Selection of a crystal with a specified density from crystals of space group Pmm2

It was to be determined which of 11 crystals of space group Pmm2 has a density of 3.649 g/cm³ within 0.100 g/cm³. Candidates were calculated one after the other using CP2K 2026.2 at the LDA level. For all candidates, the mean atomic mass was known beforehand. The values are given below.

```
candidate	mean atomic mass (u)
Al6Sb2As3P	55
AlCu3Ag4	81
TiSiS2	35
GaInBiP	106
Cd4TeSeS2	90
CdHgTeSe	130
GaInSbP	84
GaInSbAs	95
Al2GaBP4	32
GaInSbN	80
Cr4S3I4O	69
```

The selection is guided by earlier results for crystals of space group Pmm2, in which a higher mean atomic mass mostly went with a higher density.

The search was started with GaInSbN. Its density was found to be 6.538 g/cm³. Since the last result was too high, a candidate with a lower mean atomic mass was taken. For Al2GaBP4 (32 u), 3.053 g/cm³ was obtained. A linear estimate from the last two results indicated a mean atomic mass of about 40 u. The nearest remaining candidate, TiSiS2 (35 u), yielded 3.594 g/cm³. This crystal meets the tolerance and is recorded as the result of the search, which required three runs.